The share of Bi replaced by As needed for a given effective electron mass of Ca4Bi2O (I4/mmm)

Calculations with EV93 in VASP are used to find at which share of Bi replaced by As the effective electron mass of Ca4Bi2O (I4/mmm) equals 0.263 mₑ, within 0.004 mₑ. The crystal structures had been relaxed with r2SCAN before these calculations. Calculations are available only at 0, 25, 50, 75 and 100 %.

The first run, at 100 %, gives 0.301 mₑ. The search began at the end of the range of settings, where the result came out too high. This leaves settings on one side only. With 50 % the calculation gives 0.264 mₑ. The target is reached within the tolerance, and the search finishes here.